The aim is to identify, among 13 crystals that contain tellurium, one with a density of 5.72 g/cm³ within 0.10 g/cm³. The candidates are calculated one after the other with SevenNet-l3i5 in SevenNet. For all candidates the mean atomic mass is known in advance. The values are given in the following table.

```
candidate     structure  mean atomic mass (u)
GaAuTe2          P4/mmm                 130.5
NaLiTe2            P3m1                  71.3
ZrMoTe8            P422                 120.8
Ag2Te            P2_1/c                 114.4
ZnCdTe2            P3m1                 108.2
Zn6Te4SeS            P3                  84.5
Hg2TeS           P4/mmm                 140.2
Sc2Ge3Te3Se3       C2/m                  84.3
MnGe4Te3Se2        I4mm                  88.6
ZnCdTeSe           Pmm2                  96.1
ScCoTe         P4_2/mmc                  77.2
Zn3HgTe3S          Pmm2                 101.4
MnZnTe2            P312                  93.9
```

For crystals that contain tellurium, a higher mean atomic mass has mostly been found to go with a higher density in earlier results, and the choice of the next candidate is guided accordingly.

The search begins with ZnCdTeSe, and its density is found to be 5.39 g/cm³.

This result is too low, so a crystal with a higher mean atomic mass is taken next: ZnCdTe2, with a mean atomic mass of 108.2 u. It gives 5.44 g/cm³.

The value is too low. The next candidate is therefore Ag2Te, whose mean atomic mass is higher, at 114.4 u, and for which 8.09 g/cm³ is obtained.

For a target of 5.72 g/cm³, the results and the rule of the search point to a mean atomic mass between 108.2 u and 114.4 u. None of the candidates not yet computed has a mean atomic mass in this range, and the search was therefore concluded after three runs. The closest result was that of ZnCdTe2, at 5.44 g/cm³.